Crystals that contain oxygen: matching a target mean nearest-neighbour distance

Target: a mean nearest-neighbour distance of 2.021 Å, within 0.010 Å. The candidates are 12 crystals that contain oxygen. Their mean nearest-neighbour distance is calculated one by one with PBE in CP2K.

The mean atomic mass needs no calculation here. The known values are listed below.

| candidate | structure | mean atomic mass (u) |
|---|---|---|
| CdSeO3 | Pnma | 47.9 |
| LuAlO3 | R-3c | 50.0 |
| Li2NbBiO6 | Amm2 | 41.2 |
| SiO2 | P3_121 | 20.0 |
| CaSb2O6 | P-31m | 42.2 |
| YGaO3 | R3c | 41.3 |
| ReWMoO9 | P2/m | 50.8 |
| GeO2 | Pna2_1 | 34.9 |
| KClO3 | R3m | 24.5 |
| LaTiAl2O6 | P3m1 | 33.7 |
| NbBiO4 | Cmmm | 61.0 |
| Sr4TaRhO8 | C2/m | 54.5 |

Earlier results cover crystals that contain oxygen. In them, a larger mean nearest-neighbour distance usually accompanies a higher mean atomic mass. That trend guides which candidate comes next.

Sr4TaRhO8 is calculated first. Its mean nearest-neighbour distance is 2.145 Å. The result is too high. Next comes CdSeO3, with a lower mean atomic mass of 47.9 u. Its value is 2.115 Å. The last two results define a straight line. It reaches the target at a mean atomic mass of roughly 27.2 u. KClO3, at 24.5 u, is the nearest remaining crystal. It yields 1.792 Å. A straight line through the last two results puts the target at a mean atomic mass of about 41.1 u. Of the remaining candidates, Li2NbBiO6 comes nearest, at 41.2 u. It gives 1.947 Å. This lies below the target. The search moves to a higher mean atomic mass. The candidate is CaSb2O6 (42.2 u), and it gives 2.098 Å. This lies above the target. The search moves to a lower mean atomic mass. The candidate is YGaO3 (41.3 u), and it gives 2.027 Å. This is the crystal sought. The search is complete.